## Selection of a crystal by effective electron mass from crystals of four elements

Among 12 crystals of four elements, the search looks for an effective electron mass of 0.17 mₑ, allowing 0.02 mₑ. Each candidate is calculated separately with PBE+D4 in CP2K 2026.2.

Known values of the band gap, from previous calculations, for all candidates:

| candidate | structure | band gap (eV) |
|---|---|---|
| Zn2CdSe2S | I-4m2 | 1.0 |
| Cs2CaH2Cl2 | P4/mmm | 3.8 |
| RbKMg2F6 | Fm-3m | 6.8 |
| K5BaSrSb3 | I-4m2 | 0.5 |
| ZnCd3Te2Se2 | Cmm2 | 0.5 |
| AlGa7As7P | Cm | 0.6 |
| K2NaGaP2 | Ibam | 1.4 |
| AlGa2As2P | I-4m2 | 1.3 |
| AlGa2SbAs2 | Imm2 | 0.4 |
| AlGaTeSe | P3m1 | 0.5 |
| AlGa2SbAs2 | I-4m2 | 0.3 |
| Cd10Te8SeS | Pm | 0.3 |

The search is guided by earlier results for crystals of four elements, in which a larger band gap mostly came with a larger effective electron mass.

1. The calculation for AlGa2SbAs2 (I-4m2) comes first and yields 0.03 mₑ.
2. Below target, so the next candidate is Zn2CdSe2S, with a larger band gap of 1.0 eV. It gives 0.10 mₑ.
3. By a linear estimate, the target corresponds to a band gap of about 1.7 eV. Among the remaining crystals, K2NaGaP2 at 1.4 eV is closest. It gives 0.17 mₑ.

This matches 0.17 mₑ within the tolerance. The search ends here.